At what shear strain between [0001] and [1-100] does the mean nearest-neighbour distance of Ru2N (R-3m) reach 2.087 Å within 0.002 Å? Runs with r2SCAN in VASP 6.6.1 settle this. Calculations are available only at 0, +1.8, +3.6 and +5.4 %, so the answer must be chosen from these settings.

The first run, at 0 %, gives 2.122 Å. A value above the target at the extreme first setting leaves only the settings on one side. Of these, +3.6 % comes next and yields 2.088 Å. This meets the target of 2.087 Å within the tolerance, and no further runs are needed.